# Screening of crystals of space group P-6m2 for a target elastic constant C33

Among 13 crystals of space group P-6m2, the aim was to find one with an elastic constant C33 of 376 GPa, within 30 GPa. Each candidate was calculated separately with LDA in VASP. Earlier calculations had given the mean nearest-neighbour distance for each candidate, as shown in the following table.

| candidate | mean nearest-neighbour distance (Å) |
|---|---|
| CsBa2PI2 | 3.387 |
| NaVSeS | 2.496 |
| Rb3ICl2 | 3.271 |
| TaNbN2 | 2.204 |
| SiGe | 2.371 |
| NaTaSeS | 2.588 |
| MoTeSe | 2.606 |
| LaScO3 | 2.190 |
| NaNbSeS | 2.590 |
| Cr3Ge2 | 2.299 |
| NbW2CN2 | 2.176 |
| AgAu2Sn | 2.733 |
| Ba2AgAuBi2 | 3.063 |

Earlier results for crystals of space group P-6m2 showed that those with a larger mean nearest-neighbour distance mostly had a lower elastic constant C33, and this was used to guide the choice of candidates.

1. The first candidate was NaVSeS, with a calculated elastic constant C33 of 147 GPa.
2. To bring the value up, a candidate with a smaller mean nearest-neighbour distance was needed. The choice was NbW2CN2, at 2.176 Å, and its result was 890 GPa.
3. The last two results, joined by a straight line, pointed to a mean nearest-neighbour distance of about 2.397 Å. The next candidate was therefore SiGe, with 2.371 Å, and it gave 195 GPa.
4. A straight line through the last two results put the target at a mean nearest-neighbour distance of about 2.320 Å. Of the remaining candidates, Cr3Ge2 came closest, with 2.299 Å, and it gave 372 GPa.

Since this was close enough to 376 GPa, this crystal was the one looked for and the search ended after four runs.